### The biaxial strain in the (0001) plane at which MgZn2O3 (P3m1) attains a prescribed strain normal to the plane

This section seeks the biaxial strain in the (0001) plane for which MgZn2O3 (P3m1) attains a strain normal to the plane of -2.7 %, allowing a deviation of 0.3 %. The strain normal to the plane is calculated with PET-MAD-S 1.6 using UPET 0.3.1. Runs were possible at -2.4, -1.2, +1.2 and +2.4 % only, and the discussion below is confined to these settings.

At -1.2 %, the initial calculation yields a value of 1.2 %. At +1.2 %, the calculation gives -1.3 %. This setting was selected because the preceding value was too high and because a crystal that is stretched in a plane usually gets thinner across it. A linear estimate based on the last two runs places the target near +2.5 %. The closest setting that can be used is +2.4 %, and there the result is -2.9 %. This lies within the tolerance, and the search therefore ends after three runs.